Calculations with EAM in LAMMPS 22 Jul 2025 are used to search 8 crystals that contain lead for one with a volume per atom of 24.5 Å³, within 0.2 Å³. Only one candidate is calculated at a time.

Below, each candidate is listed together with its known mean atomic mass.

\begin{tabular}{lrr}
\hline
candidate & structure & mean atomic mass (u) \\
\hline
Cu3Pb & R-3m & 99 \\
AgPb & CsCl type & 158 \\
AgPb3 & Fm-3m & 182 \\
MgPb3 & Cu3Au type & 161 \\
Al2Pb & CdI2 type & 87 \\
MgPb3 & P-6m2 & 161 \\
Mg5Pb & P-62m & 55 \\
MgPb2 & P-6m2 & 146 \\
\hline
\end{tabular}

The selection is guided by earlier results for crystals that contain lead, in which a higher mean atomic mass mostly accompanies a larger volume per atom. The search is begun with Cu3Pb, for which 15.2 Å³ is obtained. This is too low, so a crystal with a higher mean atomic mass is taken next: MgPb3 (Cu3Au type), whose mean atomic mass is 161 u. It gives 27.9 Å³. A straight-line estimate gives a mean atomic mass of approximately 144 u for the target. Of the candidates left, MgPb2 lies nearest, at 146 u, and a value of 27.6 Å³ is found. On the basis of the results obtained and the rule used to guide the search, the required crystal is expected to have a mean atomic mass between 99 u and 146 u. None of the candidates not yet calculated falls within this interval. The closest value found is that of MgPb2, 27.6 Å³, and the search is therefore ended after three runs.